## Which of the crystals that contain tungsten had the wanted Debye temperature

Among 11 crystals that contain tungsten, one was sought with a Debye temperature of 499 K, within 8 K. The PET-MAD-S 1.6 calculations, run in UPET 0.3.1, took one candidate at a time. Below are the candidates together with their volume per atom, as found in earlier calculations.

| candidate | structure | volume per atom (Å³) |
|---|---|---|
| TaWCN | Cm | 10.708 |
| TaNbW2Si6Ge2 | Pm | 14.291 |
| TaW7 | P-4m2 | 16.416 |
| Ta2NbWS8 | P2/m | 19.026 |
| TaNb3WC5 | R3m | 11.086 |
| Nb3WO8 | P2/m | 11.576 |
| InWO3 | cubic perovskite | 12.532 |
| TaW2Mo2 | Cm | 16.211 |
| HfTaW2N4 | Cm | 10.643 |
| TiWSi2 | Pmm2 | 14.491 |
| TiGa6W | C2/m | 14.937 |

The choice of candidates drew on a pattern seen earlier in crystals that contain tungsten: where the volume per atom was larger, the Debye temperature was mostly lower.

1. The search began with TiWSi2, which gave 398 K.
2. Too low, and the search moved to a smaller volume per atom, choosing TaWCN (10.708 Å³), which gave 529 K.
3. A linear estimate from the last two results pointed to a volume per atom of roughly 11.574 Å³. The closest candidate left was Nb3WO8 (11.576 Å³), which gave 495 K.

The match was close enough to 499 K, and the search among the crystals ended with this one.